Calculations with PBE+U in VASP were performed for one candidate at a time, to identify which of 11 crystals that contain palladium has a maximum atomic spin moment of 6.59 μB within 0.20 μB.

For each candidate, the volume per atom is available from earlier calculations and is given in the following table.

| candidate | structure | volume per atom (Å³) |
|---|---|---|
| CsCoPdF5 | Imma | 17.3 |
| GdPd2Ge | Pnma | 18.9 |
| Gd2Pd3Si5 | Ibam | 17.3 |
| EuPdGe2 | Immm | 21.3 |
| CoAg2PdF7 | Imma | 14.4 |
| K2CrPd3O6 | R-3m | 16.7 |
| Gd6CdPd7 | R-3 | 22.1 |
| Na2Mn3PdO6 | P-1 | 15.4 |
| KCoPdF5 | Imma | 15.6 |
| KGdPdO3 | C2/m | 15.7 |
| GdGaPd | Pbcm | 20.5 |

Within crystals that contain palladium, earlier results link a larger volume per atom to a larger maximum atomic spin moment in most cases. The candidates were chosen on this basis.

1. First, Gd6CdPd7 was calculated. The result is 6.95 μB.
2. This is above the target, so a crystal with a smaller volume per atom was chosen next: EuPdGe2, whose volume per atom is 21.3 Å³. It gives 6.72 μB.

This crystal meets the criterion, and the search stops here.